The aim here is to find the pressure at which the basal-plane product of resistivity and mean free path of CoPt (P4/mmm) reaches 5.204 ×10⁻¹⁶ Ω m² within 0.010 ×10⁻¹⁶ Ω m², using PBEsol calculations in VASP 6.6.1. Runs are available at 0, 1.5, 3, 4.5 and 6 GPa and at no other settings, which means the setting in question can only be one of these.

The search begins at 4.5 GPa, where the result is 5.261 ×10⁻¹⁶ Ω m². Since the value is too high and one run cannot indicate the direction, a second calculation is carried out at 1.5 GPa, with a result of 5.389 ×10⁻¹⁶ Ω m². A linear estimate from the last two results places the target near 5.8 GPa. The closest setting available is 6 GPa, where the value is 5.208 ×10⁻¹⁶ Ω m². The result is within the tolerance of the target, which concludes the search.